Which of 11 crystals that contain phosphorus has a band gap of 0.762 eV, within 0.060 eV? We answer this by calculating the band gap with WC in FLEUR, one candidate after the other. The crystal structures were relaxed beforehand with r2SCAN, a different method from the one used for these values. Each candidate's mean atomic mass is known in advance. The values are:

```
candidate      structure  mean atomic mass (u)
CdAsP         I2_12_12_1                 72.77
NbFeP       half-Heusler                 59.91
TaNbP2                C2                 83.95
RbPF6                R-3                 28.80
Ca3Ag3AsP2         P-62m                 64.52
SnP            rock salt                 74.84
GaAlP2             I-42d                 39.66
MgCdSn2P4            I-4                 62.25
AlGa3P4            P-43m                 45.01
In2PN               P3m1                 68.66
AlInAsP              R3m                 61.92
```

In earlier results for crystals that contain phosphorus, the band gap has mostly been smaller where the mean atomic mass is higher, so the mean atomic mass serves as a guide for picking candidates.

We start with In2PN, which gives 0.000 eV.

The result is below the target. We move to a crystal with a lower mean atomic mass, MgCdSn2P4 at 62.25 u, and obtain 0.791 eV.

Since this matches 0.762 eV within the tolerance, the search ends with this crystal.